To locate the biaxial strain in the (001) plane giving a strain normal to the plane of 0.8 % (within 0.2 %) for Si2GeSn (P-4m2), a series of PBEsol calculations was run in VASP. The grid of settings comprised -2, -1, +1 and +2 % only.

The initial setting was -2 %, giving 1.6 %. The run so far had given a value that was too high. The next setting, +1 %, was taken on the side indicated because a crystal that is stretched in a plane usually gets thinner across it. It yielded -0.8 %.

A straight line through the last two runs reached the target at about -1.0 %. The nearest available setting was -1 %, which gave 0.8 %. The value was within the tolerance, and the search was complete after three runs.

In the order of execution, the runs described in this section were as follows.

```
strain (%),normal strain (%)
-2,1.6
1,-0.8
-1,0.8
```